A step-by-step screen of crystals of space group R-3m for a wanted mean nearest-neighbour distance

The task is to pick out, from 9 crystals of space group R-3m, one that has a mean nearest-neighbour distance of 2.752 Å within 0.030 Å. We calculate the mean nearest-neighbour distance for a single candidate at a time with PET-MAD-S 1.6, run in UPET.

For each candidate the mean atomic mass is known in advance, as the following table shows.

```
candidate,mean atomic mass (u)
Zn6Sb3As,83
InCu,89
Sn5Te3Se2,113
CoCuSi4,39
Zr2Ti4NbN7,40
HgPb3Se4,142
Ca3La3Pb2,119
Nb7Co6,77
Zn2Ag3,91
```

To choose among the candidates, we rely on earlier results for crystals of space group R-3m. In those, a higher mean atomic mass has mostly been accompanied by a larger mean nearest-neighbour distance. To get started, we calculate Ca3La3Pb2 and obtain 3.555 Å. Since the result is too high, the next candidate should have a lower mean atomic mass. Zr2Ti4NbN7, at 40 u, gives 2.175 Å. From a linear estimate based on the last two results, the target lies at a mean atomic mass of about 73 u. Among those left, Nb7Co6 is nearest (77 u) and gives 2.541 Å. Estimate by straight line: mean atomic mass ≈ 98 u. Next Zn2Ag3 (91 u): 2.750 Å. This crystal therefore meets the target of 2.752 Å within the tolerance, and the search stops after four runs.